This section determines the pressure for which the minimum direct gap of Ta2O5 (C2/c) is 3.561 eV within 0.004 eV. All runs use optB86b-vdW in VASP. Structural relaxation had been carried out beforehand with r2SCAN. Runs are available at 0, 3, 6 and 9 GPa and at no intermediate or further settings.

The first calculation is done at 6 GPa and gives 3.548 eV.

Because the value is too low and one point does not give the direction, the next run is at 9 GPa. The result is 3.569 eV. Neither 6 GPa nor 9 GPa gives a result within the tolerance, although 3.561 eV lies between the two, and no setting lies between them. Of the two, 9 GPa is closer, with 3.569 eV. A linear estimate puts the target at about 7.9 GPa.